# Selection of a crystal from crystals of space group R3m that contain oxygen by its minimum direct gap

A crystal with a minimum direct gap of 3.10 eV, to within 0.06 eV, is to be found among 10 crystals of space group R3m that contain oxygen. Each candidate is calculated in turn with PBEsol in GPAW 26.7.0. The structures used here were obtained beforehand by relaxation with PBE.

Below, the mean atomic mass, already known for every candidate, is listed.

| candidate | mean atomic mass (u) |
|---|---|
| TiSnPb2O6 | 68 |
| Si3SnO8 | 28 |
| Al2O3 | 20 |
| BaZrHfSnO6 | 62 |
| BaSnO2 | 72 |
| MgTiO3 | 24 |
| Zr3Sn2Pb5O15 | 71 |
| BaSrTi2O6 | 42 |
| Si2GeSnO8 | 31 |
| Hf2SiGeO8 | 49 |

For crystals of space group R3m that contain oxygen, earlier results indicate that the minimum direct gap mostly falls as the mean atomic mass rises. Candidates were therefore chosen on this basis.

First, BaSrTi2O6 is calculated, giving a minimum direct gap of 2.37 eV. A crystal with a lower mean atomic mass is required, as the last value is too low. Al2O3, whose mean atomic mass is 20 u, yields 3.86 eV. A straight line through the last two results puts the target at a mean atomic mass of about 31 u. Of the remaining candidates, Si2GeSnO8 comes closest with 31 u, and it gives 3.00 eV. A straight line through the last two results puts the target at a mean atomic mass of about 30 u. Of the remaining candidates, Si3SnO8 comes closest (28 u), and it gives 3.07 eV. The target 3.10 eV is thereby met, so this crystal was taken as the one looked for.